We search for the share of Au replaced by Ag that gives Au (fcc) a density of 10.3 g/cm³ within 0.4 g/cm³. The density is calculated with PBE in VASP. Only the settings 0, 25, 50, 75 and 100 % are available for calculation.

Run 1 is at 50 % and gives 14.2 g/cm³. This is above the target. Since one run gives no direction, a second is made at 75 %. The result is 12.1 g/cm³. A straight line through the last two runs reaches the target at about 96 %. The nearest available setting is 100 %, which gives 10.1 g/cm³. The deviation from 10.3 g/cm³ is within the tolerance. In total, the search took three runs.